Among 11 crystals that contain cadmium, which one has a band gap of 1.47 eV, within 0.06 eV? We calculate the band gap one candidate at a time with MS2 in GPAW. The geometries used here come from an earlier relaxation with PBEsol.

We already know the mean atomic mass of all the candidates:

```
candidate,mean atomic mass (u)
CdCuSb (half-Heusler),99.2
Zn3CdSe4 (P-43m),78.1
Al2CdTe2Se2 (P1),82.8
CdCO3 (R-3c),34.5
ZnCdSe2 (P-4m2),83.9
LiCdN (half-Heusler),44.5
Al2CdTe2Se2 (Ama2),82.8
ZnCdSn2O6 (R3),51.1
Cd2SeS (P-4m2),84.0
Cd2SeS (R3m),84.0
CdAu (CsCl type),154.7
```

We lean on earlier results for crystals that contain cadmium here, which show that those with a higher mean atomic mass mostly have a smaller band gap. Beginning with ZnCdSe2, we get a band gap of 1.18 eV. The value is too low. The next choice is therefore Zn3CdSe4, which has a lower mean atomic mass of 78.1 u, and its result is 1.44 eV. That matches the target of 1.47 eV, so this is the crystal the search was after.